I want to know at which shear strain between [100] and [010] the band gap of GaInN2 (Cm) comes to 2.10 eV, within 0.01 eV. To find out, I run PBE0@PBE calculations in GPAW 26.7.0. For the structures themselves I relied on a prior relaxation with PBEsol. The settings at which I am able to carry out runs are 0, +1.8, +3.6 and +5.4 %.

My first run is at 0 %. The result is 2.12 eV. My first run used a setting at the end of the range, and its value came out too high. Only settings on one side remain, so I try +3.6 % next, which gives 2.05 eV. The linear estimate from the last two runs puts the target at about +1.0 %. The nearest setting I can use is +1.8 %, and there I get 2.10 eV. That is close enough to the target of 2.10 eV, and I stop after three runs.